Searching among crystals that contain silicon for a target estimated Vickers hardness

Which of 12 crystals that contain silicon has an estimated Vickers hardness of 2.9 GPa, within 0.1 GPa, is settled here by calculating the candidates one after another with GFN1-xTB in tblite 0.8.0. Listed in the following table is the bulk modulus of each candidate, as obtained in earlier calculations.

```
candidate   structure  bulk modulus (GPa)
SiGe5C2         P-42m                96.6
Si2Sn        I4_1/amd                76.8
Si6GeSn5         P3m1                61.5
Si6SnC             Pm                97.3
Si5Ge2Sn         Amm2                78.2
Si6Ge7Sn           R3                76.2
Si5Ge2Sn2C         Cm                88.3
Si5GeSn2         Cmm2                70.7
Si4Ge3Sn        P-43m                76.6
Si5Ge3Sn2          Cm                78.0
Si3GeC4         P-43m               194.1
Si3Ge4Sn        P-43m                74.7
```

As earlier results for crystals that contain silicon show, those with a higher bulk modulus tend to have a higher estimated Vickers hardness, which serves as a guide in choosing candidates.

1. With SiGe5C2 as the first candidate, the result is 6.9 GPa.
2. Next comes Si6GeSn5, chosen for its lower bulk modulus of 61.5 GPa because the last result was too high, and it yields 2.9 GPa.

Here the tolerance is met, and this crystal is the one that was looked for.